Data on crystals that contain iron: selection by Debye temperature

Among 11 crystals that contain iron, a crystal with a Debye temperature of 368.22 K, within 10.00 K, is sought. Calculations with MACE-MPA-0 in MACE are carried out for one candidate after another.

Values of the mean nearest-neighbour distance from earlier calculations are given below for all candidates.

| candidate | structure | mean nearest-neighbour distance (Å) |
|---|---|---|
| FeCo2Ni2 | C2/m | 2.4811 |
| Fe6Ni2AsP3 | Pm | 2.2297 |
| FePd4 | R-3m | 2.6830 |
| Fe5CoNi2B8 | Pm | 1.9572 |
| FeNi2Pt | C2/m | 2.5485 |
| HfFeH2 | Cmmm | 1.9324 |
| MnFePd3Pt3 | P2/m | 2.7570 |
| CaMg9FeCo | P-6m2 | 2.7885 |
| MnFe2CoB2 | Fmm2 | 2.1242 |
| InFeNiO4 | R3m | 2.0314 |
| V4Fe7RhSi4 | P-43m | 2.4112 |

Among crystals that contain iron, a larger mean nearest-neighbour distance has mostly been found together with a lower Debye temperature in earlier results, and the selection was guided accordingly.

1. Fe5CoNi2B8 is calculated first. A Debye temperature of 706.72 K is obtained.
2. With the result too high, FePd4 is taken next, as its mean nearest-neighbour distance of 2.6830 Å is larger. It gives 308.37 K.
3. A straight line through the last two results puts the target at a mean nearest-neighbour distance of about 2.5740 Å. Of the remaining candidates, FeNi2Pt comes closest with 2.5485 Å, and it gives 366.38 K.

The target of 368.22 K is matched within the tolerance by this crystal, and the search was closed after three runs.